From a set of 9 crystals of three elements, a crystal with a band gap of 3.3 eV is sought, with a tolerance of 0.2 eV. The band gap is computed for one candidate at a time using PBE0 in VASP. The atomic positions and cell parameters were fixed at the result of a preceding relaxation with PBE.

Each candidate is listed below together with its mean atomic mass, which is already known.

| candidate | mean atomic mass (u) |
|---|---|
| Ba3TiO5 (I4/mcm) | 60 |
| CsAuF2 (R-3m) | 92 |
| LuIn3O6 (R3) | 62 |
| Hg4TeSe3 (P-43m) | 146 |
| ScBO3 (R-3c) | 21 |
| HfTiS4 (I-4m2) | 59 |
| Mg8Si3Ge (Pm-3m) | 29 |
| Hg2TeS (P-4m2) | 140 |
| SrSnO3 (Imma) | 51 |

In earlier results for crystals of three elements, those with a higher mean atomic mass have mostly shown a smaller band gap. The search makes use of this relation when selecting candidates.

1. The first calculation is carried out for Hg4TeSe3 and yields a band gap of 0.8 eV.
2. As the result is too low, a candidate with a lower mean atomic mass is taken next. For CsAuF2 (92 u), the calculation gives 2.8 eV.
3. Being below the target, this result points to a crystal with a lower mean atomic mass. LuIn3O6, whose mean atomic mass is 62 u, gives 4.0 eV.

No candidate remains to be evaluated within the expected interval. The results obtained and the selection rule place the mean atomic mass of the wanted crystal between 62 u and 92 u, and no untried candidate lies there. The nearest value found was 2.8 eV, for CsAuF2.